To find the biaxial strain in the (001) plane that brings the maximum zone-centre phonon frequency without LO shift of Si (diamond) to 537.78 cm⁻¹ (within 2.00 cm⁻¹), I ran a series of MS2 calculations with VASP. You can't pick an arbitrary value here. Runs are possible only at -2, -1, 0, +1 and +2 %.

Starting at 0 %, the run gives 534.59 cm⁻¹. Too low, but a single run doesn't show the trend. A second run at -1 % gives 543.16 cm⁻¹. Neither -1 % nor 0 % is within the tolerance, although the target of 537.78 cm⁻¹ sits between their results and no setting lies between them. The closest result belongs to 0 %: 534.59 cm⁻¹. A linear estimate places the target at about -0.4 %.